I have 10 crystals of space group I-4m2 that contain silicon to choose from and want one with a shear modulus of 23 GPa, within 2 GPa. The shear modulus is calculated with MACE-MPA-0 in MACE, candidate by candidate.

From earlier calculations I already know the formation energy of each candidate:

| candidate | formation energy (eV/atom) |
|---|---|
| Si9C | 0.1537 |
| LaNbSi2O8 | −2.9185 |
| ThGaSi | −0.6462 |
| HfNbSi2O8 | −3.0276 |
| LaFePtSi2 | −0.8528 |
| YNbSi2O8 | −3.0034 |
| GdScSi4 | −0.4726 |
| Zr2TiSiO8 | −3.2730 |
| LaNbSiGeO8 | −2.6370 |
| ZrHfSi2S8 | −0.9725 |

Earlier results on crystals of space group I-4m2 that contain silicon link a higher formation energy to a lower shear modulus in most cases, and I rely on that when picking candidates.

The first candidate is YNbSi2O8. Its shear modulus comes out as 74 GPa.

Too high, so the next candidate should have a higher formation energy. I pick GdScSi4, with −0.4726 eV/atom, which gives 22 GPa.

So this is the crystal the search was after, and I stop here.